Finding the biaxial strain in the (001) plane that gives Na2Re2AsP (P4mm) a chosen volume per atom

For Na2Re2AsP (P4mm), a volume per atom of 19.57 Å³ is targeted, with a tolerance of 0.05 Å³. The biaxial strain in the (001) plane is varied, and each setting is calculated with PBE in GPAW 26.7.0. The search is restricted to -1.5, 0, +1.5 and +3 %, since runs are possible at these settings alone.

The first run, at 0 %, gives 18.88 Å³.

The value obtained so far was too low. It is known that stretching a crystal usually gives it more volume. The next run therefore used +3 %, on the side this points to. It gave 19.55 Å³. This result lies within the tolerance, so the search ends here.